## Selecting from crystals that contain titanium by volume per atom

The search covers 15 crystals that contain titanium. For each candidate, CP2K calculates the volume per atom with rev-vdW-DF2. The target is 15.3 Å³, with a tolerance of 0.3 Å³. For all candidates, the mean atomic mass is known in advance. It is listed in the following table.

| candidate | structure | mean atomic mass (u) |
|---|---|---|
| TiTaC2 | R3m | 63.2 |
| La2Ti2O7 | Cmc2_1 | 44.1 |
| TiW | P2_1/m | 115.9 |
| Ti3Ga | P6_3/mmc | 53.3 |
| ZrTi2C3 | P-3m1 | 37.2 |
| TiTaCN | R3m | 63.7 |
| BaTiO3 | P4mm | 46.6 |
| Ti2W2SeS7 | Pm | 63.9 |
| TiTa | CsCl type | 114.4 |
| TiS2 | CdI2 type | 37.3 |
| Ti2SiGe | Pmmm | 49.1 |
| TiPdGe | half-Heusler | 75.6 |
| Ti3GeO8 | Cmmm | 28.7 |
| Ti2NbN3 | Pmmm | 38.4 |
| Hf3TiS8 | P-3m1 | 70.0 |

Earlier results for crystals that contain titanium show that those with a higher mean atomic mass mostly have a larger volume per atom. This guides the choice of candidates.

The first candidate is Ti3GeO8. Its volume per atom comes out as 10.4 Å³. Since the value is too low, the next crystal needs a higher mean atomic mass. Ti2W2SeS7 has a mean atomic mass of 63.9 u. Its calculated value is 19.0 Å³. Fitting a straight line to the last two results gives a mean atomic mass of about 48.8 u. Of the candidates left, Ti2SiGe is closest, with 49.1 u. It yields 15.5 Å³. The sought crystal has been found. No further candidates are checked.